**Share of N replaced by As and the Debye temperature of BN (zinc blende)**

At which share of N replaced by As does the Debye temperature of BN (zinc blende) come to 931.8 K, within 60.0 K? The question is addressed by calculations with PBEsol, carried out in VASP 6.6.1. Runs can be carried out at 0, 25, 50, 75 and 100 %, and at no other settings.

The first run, at 75 %, gives 781.7 K.

Because the value falls short of the target and one run gives no direction, the next calculation is made at 25 %, with the result 1226.8 K.

The last two runs, joined by a straight line, point to roughly 58 %. Since 50 % is the nearest setting available, it is calculated next and gives 931.5 K.

Since the target of 931.8 K is met within the tolerance, the search stops here.